The lattice parameter c of Ta2Si (I4/mcm) as a function of share of Si replaced by As

We ask at which share of Si replaced by As the lattice parameter c of Ta2Si (I4/mcm) reaches 4.993 Å, within 0.002 Å. PET-MAD-S 1.6 calculations in UPET answer this. Calculations are available only at 0, 6.25, 12.5 and 25 %.

We start at 12.5 %. This gives 5.004 Å. The result is too high. To find the direction, we run at 6.25 % and obtain 4.994 Å. With 4.994 Å at 6.25 %, the target of 4.993 Å is met after two runs.